Question: at which strain along [1-100] under uniaxial stress does the minimum direct gap of TaAgO3 (R-3c) reach 3.772 eV, within 0.005 eV? I answer it with HSE06@PBE calculations in GPAW 26.7.0. Before these calculations I had relaxed all crystal structures with PBEsol. My calculations are restricted to 0, +1.5, +3 and +4.5 %, so the answer has to come from those runs.

Run 1, at 0 %, gives 3.868 eV.

With the first run at an end of the range and its value too high, only settings on one side remain. I tried +3 % and got 3.850 eV.

The step went the right way but fell short. At +4.5 %, further on, I get 3.772 eV.

That is within the tolerance, so I stop here after three runs.